We want to find the biaxial strain in the plane normal to [111] at which CdTe (zinc blende) has an energy above the undeformed crystal of 1.1 meV/atom, to within 0.3 meV/atom, using r2SCAN in the unnamed plane-wave code. The calculations can only be carried out at +0.42, +0.83, +1.25 and +2.08 %, so the answer has to come from among these settings.

At +0.42 %, the first calculation yields 0.3 meV/atom. Our current value is too low. Physics points the way here: the energy rises as the crystal is deformed further. Following that, we moved to +0.83 % and obtained 1.1 meV/atom. This lies within the tolerance of the target, so the search ends here, after two runs.